The question is at which biaxial strain in the (001) plane the density of SnO2 (rutile) reaches 6.84 g/cm³, within 0.01 g/cm³. It is answered by calculations with PET-MAD-S 1.6 in UPET 0.3.1. At settings other than 0, +0.75, +1.5 and +2.25 %, no runs could be done.

The search begins at 0 %, where the result is 6.90 g/cm³. The current result is too high, and stretching a crystal usually lowers its density. This fixes the side on which the next setting is chosen. At +1.5 % the calculation gives 6.77 g/cm³.

Drawing a straight line through the two most recent results gives an estimate of about +0.69 %. At the nearest available setting, +0.75 %, the value is 6.84 g/cm³. The result therefore agrees with the target of 6.84 g/cm³ within the tolerance, and no further run is needed.